The search is for one of 11 crystals that contain cadmium with a band gap of 2.389 eV, give or take 0.090 eV. Each candidate is calculated in turn with HSE06 in VASP 6.6.1. These calculations start from structures that had already been relaxed with another method, r2SCAN.

What we already know is the mean atomic mass of each crystal:

\begin{tabular}{lr}
\hline
candidate & mean atomic mass (u) \\
\hline
Sr3Cd2O5 (Immm) & 57 \\
ZnCd2Se3 (Cc) & 88 \\
Zn3CdS4 (P-4m2) & 55 \\
Cd2SiGeP4 (I-4) & 56 \\
Mg2ZnCdS4 (P3m1) & 44 \\
NaCdSb (Pnma) & 86 \\
ZnCd4Te5 (R3m) & 115 \\
ZnCdHgS3 (Imm2) & 79 \\
CdAg2GeTe4 (I-42m) & 114 \\
ZnCd3S4 (P-43m) & 66 \\
Mg2Zn2CdTe5 (I-4m2) & 93 \\
\hline
\end{tabular}

The choice is guided by a pattern seen earlier in crystals that contain cadmium. Those whose mean atomic mass is higher mostly have a smaller band gap.

We start with ZnCd4Te5, which comes out at 1.464 eV.

The value lies below the target. A crystal with a lower mean atomic mass should help, so ZnCd2Se3 (88 u) is next, giving 1.750 eV.

That falls short of the target, which points to a lower mean atomic mass. The choice is ZnCd3S4, with a mean atomic mass of 66 u, and it comes out at 2.344 eV.

This crystal fits the target of 2.389 eV, and the search ends here.